We search for the biaxial strain in the (0001) plane that brings the density of GaIn2SbAs2 (P-3m1) to 6.806 g/cm³, with a tolerance of 0.007 g/cm³. Each run uses MACE-MPA-0 in MACE. Only the settings -2.4, -1.6, -0.8 and 0 % are available for runs.

The search begins at −0.8 %, with a result of 6.713 g/cm³. The value so far is too low. Since stretching a crystal usually lowers its density, the next run uses −2.4 %. It gives 6.803 g/cm³. This meets the target of 6.806 g/cm³ within the tolerance, and the search stops.